Target: a volume per atom of 12.205 Å³ ± 0.030 Å³ for Zr2NO (R-3m). Setting varied: pressure. Method: SevenNet-l3i5, run in SevenNet. Runs are possible only at the following settings: 0, 2.5, 5, 7.5 and 10 GPa.

The first run, at 0 GPa, gives 12.327 Å³. So far the value is too high, and pressure lowers the volume per atom. Hence the next run uses 5 GPa. Result: 12.066 Å³. A linear estimate from the last two runs gives about 2.3 GPa. The next run uses the nearest setting, 2.5 GPa, and gives 12.194 Å³. That is within the tolerance. The search stops here, after three runs.